Identifying a crystal with a specified band gap among crystals of space group Cm

We looked for a band gap of 0.34 eV, within 0.07 eV, among 12 crystals of space group Cm. One candidate at a time was calculated with r2SCAN in GPAW 26.7.0.

The formation energy of each candidate is known from earlier calculations and is listed below.

\begin{tabular}{lr}
\hline
candidate & formation energy (eV/atom) \\
\hline
ZrSnSe2S2 & -1.027 \\
Cd5HgSeS5 & -0.716 \\
Mg5PbTeSe4S & -1.211 \\
Al5SbAs5P & -0.425 \\
Al3GaIn2As6 & -0.508 \\
WMoBiP3 & -0.108 \\
Ta5NbN3 & -1.033 \\
Si3Ge2C7 & 0.584 \\
Co3RhRu & 0.101 \\
AlGa4As5 & -0.492 \\
Mg2ZnCdSeS3 & -1.235 \\
Ge7Pb3C2 & 0.577 \\
\hline
\end{tabular}

The search is guided by a trend seen in earlier results for crystals of space group Cm. In these, a higher formation energy is mostly accompanied by a smaller band gap. We started with Cd5HgSeS5, which gave 1.11 eV. To lower the result, the next candidate needed a higher formation energy. WMoBiP3, with -0.108 eV/atom, gave 0.00 eV. From the last two results, a linear estimate puts the target at a formation energy of roughly -0.294 eV/atom. Among those left, Al5SbAs5P is nearest with -0.425 eV/atom. It yielded 0.37 eV. It is therefore the crystal that was looked for. The search required three runs.